### Shear modulus of crystals of four elements: selection of a candidate

The aim is to find which of 15 crystals of four elements has a shear modulus of 82.6 GPa, within 3.0 GPa. The shear modulus is calculated for one candidate at a time with SevenNet-0 in SevenNet. The following table gives the formation energy of every candidate. These values come from earlier calculations.

| candidate | formation energy (eV/atom) |
|---|---|
| Ba2TiPbO6 (Amm2) | -2.429 |
| ScInCu2O4 (C2/m) | -1.788 |
| Zn2Cd2SeS3 (R3m) | -0.684 |
| Al2Ga2SiO8 (Cm) | -2.489 |
| Mg6Zn3CdO10 (Pm) | -2.123 |
| BaMnCoGe2 (Fdd2) | -0.293 |
| Sr2LiRuO6 (I4/m) | -1.915 |
| Mg3ZnSi2O8 (R-3m) | -2.580 |
| La2GaPd2As (Imm2) | -1.046 |
| Al2GaSb2As (P3m1) | -0.257 |
| Zr3Hf2NbZn6 (Cmm2) | -0.154 |
| SiGe2SnO8 (P2/m) | -1.845 |
| Cs2NiPd2Se4 (Fmmm) | -0.728 |
| ZnCdSnO4 (Imma) | -1.412 |
| TaV2Co6Ni3 (R-3m) | -0.210 |

Among crystals of four elements, a higher formation energy has mostly gone together with a lower shear modulus in earlier results, and the choice was made accordingly.

Starting with Zr3Hf2NbZn6, the calculated shear modulus is 12.6 GPa.

The result is too low, so a crystal with a lower formation energy is chosen next: Sr2LiRuO6, with -1.915 eV/atom. It gives 31.9 GPa.

The value is below the target, and Al2Ga2SiO8, with a lower formation energy of -2.489 eV/atom, is tried next. It gives 84.4 GPa.

The search ends here, as this crystal fits the target. In total, three runs were made.